Screening crystals of space group P-4m2 that contain arsenic for a given elastic constant C11

Which of 10 crystals of space group P-4m2 that contain arsenic has an elastic constant C11 of 85.39 GPa, within 3.00 GPa? To answer this, I calculated the elastic constant C11 of one candidate after another with PET-OMat-S in UPET 0.3.1. The table below gives the formation energy of every candidate, taken from earlier calculations.

| candidate | formation energy (eV/atom) |
|---|---|
| Na2MnCoAs2 | -0.353 |
| Al3AsP2 | -0.574 |
| In3AsP2 | -0.227 |
| Al3GaSb2As2 | -0.283 |
| In3AgAs2Te2 | -0.259 |
| Fe2CuAuAs2 | 0.193 |
| In2AsP | -0.226 |
| Mn2CuAuAs2 | 0.024 |
| Ga2AsP | -0.368 |
| Al2AsP | -0.548 |

Earlier results for crystals of space group P-4m2 that contain arsenic show that those with a higher formation energy mostly have a lower elastic constant C11. I used this to guide the choice of the next candidate.

The first candidate is Al2AsP, whose elastic constant C11 comes out as 139.35 GPa. Since the result exceeds the target, the next candidate has a higher formation energy. I took In2AsP (-0.226 eV/atom) and obtained 97.45 GPa. To bring the result down, I turned to Mn2CuAuAs2, which has a higher formation energy of 0.024 eV/atom. Its result is 85.21 GPa. With this result, the crystal meets the target value 85.39 GPa, and no further candidates were needed.